## Finding a crystal with a given effective hole mass among crystals that contain nitrogen

The task is to find, among 9 crystals that contain nitrogen, a crystal with an effective hole mass of 0.541 mₑ. The tolerance is 0.040 mₑ. The calculations use TPSS in VASP, one candidate at a time. The crystal structures had been relaxed beforehand with a different method, PBE.

The table below gives the band gap for each candidate. These values come from earlier calculations.

```
candidate             band gap (eV)
Al3GaB2N6 (P3m1)                2.4
AlGaIn2N4 (Cm)                  0.7
Zr3Si3N8 (R3)                   2.5
SiGe5N8 (R-3m)                  2.2
Sc2InN3 (P-3m1)                 1.1
Mg4ZrN4 (P-43m)                 2.4
YScAl2N4 (Cmmm)                 0.9
Cs2CdFeGe6N6 (Fm-3m)            1.7
Al3InB2N6 (P3m1)                0.9
```

Earlier results for crystals that contain nitrogen help here. In them, band gap and effective hole mass mostly increase together. The choice of candidate follows from this.

We start with AlGaIn2N4. The calculation gives 0.252 mₑ. Since the result is too low, the next candidate has a larger band gap. It is Sc2InN3, whose band gap is 1.1 eV. The calculation gives 0.408 mₑ. The result is too low. The search moves to a larger band gap. The next candidate is Cs2CdFeGe6N6, at 1.7 eV. It yields 0.885 mₑ. The guiding rule and the results so far point to a band gap between 1.1 eV and 1.7 eV. Among the untried candidates, none falls in this interval. The search therefore ends here. Of all the results, Sc2InN3's value of 0.408 mₑ came closest.